At which biaxial strain in the (100) plane does the onset of strong absorption of CuBSe2 (I-42d) reach 2.74 eV, within 0.01 eV? We answer this with calculations using r2SCAN in VASP. The runs are limited to -0.5, 0, +0.5 and +1 %.

We begin with 0 %. This gives 2.71 eV. This value is too low. One run does not show which way to go. So we make a second run at +0.5 %. It gives 2.68 eV. A straight line through the last two runs reaches the target at about -0.50 %. The nearest available setting is -0.5 %. It gives 2.74 eV. This value is close enough to the target. No further runs are needed.